The task is to find which of 9 crystals that contain silicon has a mean nearest-neighbour distance of 2.37 Å, within 0.03 Å. We calculate the mean nearest-neighbour distance for one candidate at a time with LDA in CP2K 2026.2.

We already know the mean atomic mass of all candidates. Here it is:

| candidate | mean atomic mass (u) |
|---|---|
| SiGe (P2_1/m) | 50.4 |
| In4Si3O12 (I-43d) | 38.7 |
| Cu2HgSiTe4 (Ama2) | 108.3 |
| Ni4SiGeO8 (F-43m) | 33.1 |
| Mg2SiO4 (spinel) | 20.1 |
| Si4Ge3C (Amm2) | 42.8 |
| Si2Pb (I4/mmm) | 87.8 |
| Si5Ge3 (Amm2) | 44.8 |
| Si2Sn (I-4m2) | 58.3 |

For crystals that contain silicon, earlier results suggest that the mean atomic mass and the mean nearest-neighbour distance rise together: a higher mean atomic mass mostly means a larger mean nearest-neighbour distance. The choice of candidate follows this rule. First we calculate Si2Pb and get 2.65 Å. That is too high, so we move to a crystal with a lower mean atomic mass: Si2Sn, at 58.3 u. It gives 2.46 Å. Fitting a straight line to the last two results gives a mean atomic mass of about 44.3 u. The best match left is Si5Ge3 (44.8 u), which comes out at 2.35 Å. Its value is close enough to 2.37 Å, which makes it the crystal we wanted. The search took three runs.